This search looks for the strain along [001] under uniaxial stress that gives Zr2Hf4NbN7 (C2/m) a volume per atom of 11.76 Å³, allowing 0.01 Å³. All runs are done in SIESTA with PBE. The available settings are restricted to -1.5, 0, +1.5 and +3 %.

The search starts at +1.5 %, which gives 11.87 Å³.

The current value is too high. Since stretching a crystal usually gives it more volume, the next run moves to 0 %, which gives 11.80 Å³.

A straight line through the last two runs reaches the target at about -0.9 %. The nearest available setting is -1.5 %, which gives 11.74 Å³.

Neither -1.5 % nor 0 % reaches the tolerance, although the target of 11.76 Å³ lies between their results and the two settings are neighbours. The search therefore ends without a match. Closest: -1.5 %, with 11.74 Å³. By linear interpolation, the target would be reached at about -1.0 %.